Using r2SCAN+rVV10 in VASP, we search for the pressure at which the lattice parameter b of Al3B5N8 (Amm2) equals 13.732 Å within 0.080 Å. The available runs cover 0, 2, 4 and 6 GPa, and no other settings.

At 6 GPa, the first calculation gives 12.193 Å.

The current value is too low. We know that pressure usually shortens the lattice parameters. That points to 2 GPa as the next setting, and it gives 13.012 Å.

A linear estimate based on the last two runs points to about -1.5 GPa. We take the nearest available setting, 0 GPa, which gives 13.709 Å.

This is within the tolerance, so the search ends here.